A search among crystals of space group Pm for a specified volume per atom

Among 9 crystals of space group Pm, a crystal with a volume per atom of 13.8 Å³, within 0.3 Å³, is sought. The candidates are calculated individually with WC in SIESTA. Each candidate is listed below together with its known mean atomic mass.

| candidate | mean atomic mass (u) |
|---|---|
| TiCoNi2Si4 | 42.07 |
| Ni3Pd3Sn2 | 91.59 |
| CoNi3B4 | 34.78 |
| Cu2AgAu3Sn2 | 132.91 |
| CoPd3B4 | 52.68 |
| Ti2PdPtSi4 | 63.70 |
| ZrHfNb2O8 | 48.63 |
| CoPt3B4 | 85.93 |
| Mn3CoB4 | 33.37 |

Earlier results for crystals of space group Pm show that those with a higher mean atomic mass mostly also have a larger volume per atom. This relation guides the choice of the next candidate.

The first candidate is Cu2AgAu3Sn2, with a volume per atom of 17.4 Å³.

The value lies above the target. Moving to a lower mean atomic mass, the next choice is Ni3Pd3Sn2 (mean atomic mass: 91.59 u), with the result 14.3 Å³.

The straight line through the two most recent results reaches the target near a mean atomic mass of 84.93 u. CoPt3B4, with 85.93 u, is the closest candidate left. Its result is 10.6 Å³.

For the target of 13.8 Å³, the mean atomic mass should lie between 85.93 u and 91.59 u, according to the results obtained and the rule applied throughout the search. No untried candidate falls within that window, and the search therefore ends here without a result. The closest value, 14.3 Å³, was found for Ni3Pd3Sn2.